### Screening crystals that contain lead by minimum direct gap

This search covers 10 crystals that contain lead. The goal is a minimum direct gap of 2.47 eV, within 0.08 eV. Each candidate is calculated in turn with r2SCAN in GPAW.

The mean atomic mass is already known for each candidate. It is listed below.

```
candidate                  mean atomic mass (u)
HfPbS3 (cubic perovskite)                    96
Hf2SnPb3O9 (P4/mmm)                          83
CdPbTeS (R3m)                               120
SnPb3Te2Se2 (C2/m)                          144
Zn4Cd2SnPbTe8 (Pm)                          115
Pb2TeSe (P3m1)                              155
CdPbSe2 (I4/mcm)                            119
Pb6Te5Se (P2/m)                             163
Hg3PbTe4 (P-43m)                            165
Ti2SnPb3O9 (P4mm)                            65
```

Among crystals that contain lead, a higher mean atomic mass usually goes with a smaller minimum direct gap. The search uses this to pick the next candidate.

The first crystal tried is CdPbSe2, with a minimum direct gap of 0.27 eV.

This lies below the target. Next is Ti2SnPb3O9, whose mean atomic mass is lower, at 65 u. Its result is 2.44 eV.

This crystal is the one that was searched for.